We seek the biaxial strain in the (001) plane at which AlGa5P6 (C222) has a strain normal to the plane of 1.149 %, to within 0.200 %, and determine it with PET-OMAD-S calculations in UPET 0.3.1. We are restricted to the settings -2.4, -1.2, +1.2 and +2.4 %, since these are the only ones for which calculations can be run.

The first run, at -2.4 %, gives 2.357 %.

The value so far is too high. Since a crystal that is stretched in a plane usually gets thinner across it, the next setting lies on the side that corrects this, and it is -1.2 %. It gives 1.202 %.

The target of 1.149 % is thus met within the tolerance, and the search ends.